Worked exercise: searching crystals that contain tin for a given effective electron mass

We are given 12 crystals that contain tin. We look for one whose effective electron mass equals 0.376 mₑ to within 0.030 mₑ. Each candidate is calculated separately with PBE+U in SIESTA 5.4.2. The crystal structures were relaxed beforehand with PBE. Before starting, we collect the minimum direct gap of each candidate. These results come from earlier calculations and appear in the table below.

```
candidate	minimum direct gap (eV)
BaCaSn2O6 (P4/mmm)	1.3
GeSnO4 (Pmn2_1)	0.4
SrTi2SnO6 (P4mm)	2.8
Ca2TiSnO6 (Pmm2)	3.1
HfGeSn2O8 (Imm2)	1.3
Ti2SnPb3O9 (P4mm)	2.3
Zn2GeSnO6 (R3)	1.8
ZrSnPb2O6 (Pmm2)	2.0
SnO2 (P4_2/nmc)	0.7
GeSnO3 (Amm2)	1.9
HfSnPb2O6 (Pmm2)	2.0
MgGeSn2O6 (R3)	2.1
```

Earlier results for crystals that contain tin show a trend. Those with a larger minimum direct gap mostly have a larger effective electron mass. We use this to guide the choice. Step 1: calculate HfGeSn2O8. The result is 0.236 mₑ. The result falls short of the target. The next candidate should have a larger minimum direct gap. We take Zn2GeSnO6, whose minimum direct gap is 1.8 eV, and obtain 0.195 mₑ. This is unexpected. The result for Zn2GeSnO6 is further from the target, although its minimum direct gap pointed the other way. Other factors besides the minimum direct gap must matter. We carry on. We are below the target. We therefore move to a larger minimum direct gap. The candidate Ti2SnPb3O9 has 2.3 eV and gives 0.502 mₑ. We draw a straight line through the last two results. It reaches the target near a minimum direct gap of 2.1 eV. The closest candidate left is MgGeSn2O6 (2.1 eV), which gives 0.797 mₑ. With MgGeSn2O6, the search took a step backwards. The minimum direct gap is evidently not the only influence. We keep searching. We are above the target. We therefore move to a smaller minimum direct gap. The candidate GeSnO3 has 1.9 eV and gives 0.362 mₑ. This is within the tolerance. So this crystal is the one we were looking for.